This search concerns AlGaInN3 (P3m1) and its band gap. The target is 0.62 eV, with a tolerance of 0.02 eV. The setting to vary is the strain along [0001] under uniaxial stress, and the runs use PBEsol in PySCF 2.15.1. The only settings that can be computed are -2.4, -1.2, 0, +1.2 and +2.4 %.

A first calculation at 0 % yields 0.81 eV.

The value so far is too high. The direction of change is not yet known. A run at +2.4 % is made to find it. It gives 0.62 eV. The result falls inside the tolerance. The search is complete.